This search looks for the pressure that brings the lattice parameter a of Ba3Sn2Te7 (I4/mmm) to 5.5597 Å within 0.0060 Å. All runs use r2SCAN in the unnamed code. Runs are possible at 0, 0.5, 1 and 2 GPa only, so the answer has to be one of these settings.

With the setting at 0 GPa, the first result is 5.6753 Å. The value so far is too high. Since pressure usually shortens the lattice parameters, the next setting is 1 GPa, which gives 5.6134 Å. From a linear estimate through the last two runs, the target lies near 1.87 GPa, so the next run is at 2 GPa, the closest setting available. It gives 5.5572 Å. This is within the tolerance, and the search ends after three runs.